At what pressure does the volume per atom of AlB7P2N6 (Pm) come to 11.551 Å³ (within 0.030 Å³)? To find out, we ran PBE+D3(BJ) calculations in CP2K. The available settings are 0, 0.5, 1 and 1.5 GPa, and no others can be run.

Our first run is at 0 GPa, with a result of 11.755 Å³. We know that pressure lowers the volume per atom. With the current value too high, that points toward 1 GPa, which comes out at 11.368 Å³. A linear estimate from the last two runs gives about 0.53 GPa. The nearest setting we can use is 0.5 GPa, and it gives 11.548 Å³. With that, the result is inside the tolerance and no further runs are needed.

Every run from the steps above, in order:

```
pressure (GPa)  volume per atom (Å³)
0                             11.755
1                             11.368
0.5                           11.548
```